Which of 15 crystals that contain phosphorus has a mean nearest-neighbour distance of 2.1440 Å, to within 0.0300 Å? We calculate the mean nearest-neighbour distance one candidate at a time with r2SCAN in the unnamed plane-wave code. The known mean atomic mass of each candidate is given in the following table.

| candidate | mean atomic mass (u) |
|---|---|
| GaIn3P4 (Pm-3m) | 67.26 |
| Ga3P2N (P3m1) | 47.52 |
| AlGaAsP (Pmm2) | 50.65 |
| AlGaSbP (P3m1) | 62.36 |
| Ag3PO4 (Pnma) | 52.32 |
| MnNi2P (Heusler) | 50.82 |
| Ga3SbP2 (P3m1) | 65.48 |
| W3P2C (R32) | 104.25 |
| AgPN2 (I-42d) | 41.71 |
| WP (WC type) | 107.41 |
| Al4Ga2SbAs3P2 (P1) | 54.65 |
| Al4As2PN (Cm) | 37.84 |
| SrMnPF (P4/nmm) | 48.13 |
| Al2In2As3P (Fmm2) | 67.42 |
| Ga2In2AsP3 (Pmm2) | 67.12 |

Earlier results for crystals that contain phosphorus show that those with a higher mean atomic mass mostly have a larger mean nearest-neighbour distance. This guides the choice of candidates.

First we calculate MnNi2P and obtain 2.4491 Å.

The result is above the target. Next is Al4As2PN, with a lower mean atomic mass of 37.84 u, which gives 2.1602 Å.

This is the crystal we were after, which ends the search after two runs.